## Choice of share of Al replaced by Cu for a target density of Al (fcc)

Target: a density of 4.915 g/cm³ for Al (fcc), within 0.300 g/cm³. The share of Al replaced by Cu is varied, and each run is calculated with PET-OMat-S in UPET. Results can be obtained for 0, 25, 50, 75 and 100 %, but not for intermediate or other settings.

The first run, at 50 %, gives 5.633 g/cm³. This is too high, and one run does not show which way to go. A second run at 100 % gives 8.956 g/cm³. That step led away from the target. Reversing to 0 % gives 2.728 g/cm³. Fitting a straight line to the last two runs puts the target near 35 %. At 25 %, the nearest available setting, the result is 3.989 g/cm³. None of the available settings meets the target. The results for 25 % and 50 %, which are neighbours, enclose 4.915 g/cm³ but both lie outside the tolerance. Of the two, 50 % is closer, with 5.633 g/cm³. Linear interpolation gives an estimate of about 39 %.

Summary of all runs in order of execution:

```
share replaced (%)  density (g/cm³)
50                            5.633
100                           8.956
0                             2.728
25                            3.989
```